For GaInSe2 (single layer), we want to find the biaxial strain in its plane at which the minimum direct gap comes to 1.306 eV, within 0.020 eV. We answer this with calculations using PBE in CP2K. Only the following settings are open to us for calculations: -0.75, 0, +0.75 and +1.5 %. Any answer must come from one of these.

Our first calculation is at 0 %, and the result is 1.440 eV. The value is above the target. With only one result, we do not yet know which direction lowers it, so we try +0.75 % next and get 1.312 eV. This is close enough to the target of 1.306 eV, so the search ends after two runs.